Question: at which pressure does the density of Al2Ga2SbAs3 (Fmm2) reach 4.845 g/cm³, within 0.010 g/cm³? Answered with GFN1-xTB calculations in tblite. Only the settings 0, 1, 2, 3 and 4 GPa are open for runs.

Starting at 0 GPa, the result is 4.696 g/cm³. The last result is too low, and pressure raises the density. The next run therefore uses 2 GPa and gives 4.849 g/cm³. This is within the tolerance, so the search ends. Exactly 4.845 g/cm³ corresponds to about 1.95 GPa, by interpolation.